Among 10 crystals of four elements, we seek one with a band gap of 1.50 eV within 0.10 eV. The band gap is calculated for one candidate at a time with r2SCAN+rVV10 in VASP 6.6.1. Prior to these calculations, all structures had been relaxed using PBEsol. Known values of mean atomic mass for the candidates are given below.

```
candidate,structure,mean atomic mass (u)
BaLaPd4As4,C2/m,100.2
Ba3ZrPb2O9,P-3m1,70.8
AlFePtRh,Pmmm,95.2
ZrTi3Si3Ge,Pm,49.0
Zn2Hg2Te3S,Pm,118.3
Y2Tl2S3O,Pm,87.3
BaCaTi2O6,Pmm2,36.9
SrTi2SnO6,P4/mmm,39.8
Sc2Al3GaN6,Cm,27.1
CaTi2PbO6,Pmm2,43.9
```

The choice of the next candidate is informed by earlier results for crystals of four elements, in which the band gap tends to be smaller where the mean atomic mass is higher.

For the first candidate, CaTi2PbO6, the calculation yields 2.83 eV. The result being too high, the search proceeds to Ba3ZrPb2O9, whose mean atomic mass of 70.8 u is higher. It returns 1.46 eV. This identifies the crystal sought, and no further candidates need to be examined.